## Screening crystals that contain carbon by density of states near the Fermi level

The task is to find which of 8 crystals that contain carbon has a density of states near the Fermi level of 0.379 states/eV per atom, within 0.010 states/eV per atom. The density of states near the Fermi level is calculated for one candidate at a time, with revPBE in FLEUR MaX-R8.1. The geometries were not relaxed in these runs. They had been relaxed with r2SCAN before. The table below gives the known mean atomic mass of each candidate.

| candidate | structure | mean atomic mass (u) |
|---|---|---|
| TaVC2 | R-3m | 64 |
| Al2PbC2 | P-3m1 | 57 |
| HfTiCN | P3m1 | 63 |
| HfTiPC | P3m1 | 67 |
| ZrTaC2 | R-3m | 74 |
| Al2SnC2 | P-3m1 | 39 |
| TiTaC2 | R-3m | 63 |
| HfTiAsC | P3m1 | 78 |

The candidates are crystals that contain carbon. For such crystals that contain carbon, earlier results link a higher mean atomic mass with a higher density of states near the Fermi level in most cases. The choice relies on this link. The first candidate is HfTiPC. Its density of states near the Fermi level comes out at 0.585 states/eV per atom. The result is too high. Next comes Al2PbC2, with a lower mean atomic mass of 57 u. Its value is 0.234 states/eV per atom. The value falls short. A higher mean atomic mass should help. TaVC2 has 64 u and gives 0.415 states/eV per atom. Too high. The next pick is HfTiCN, whose mean atomic mass is lower, at 63 u. The result is 0.385 states/eV per atom. This crystal is the one sought. The search ends.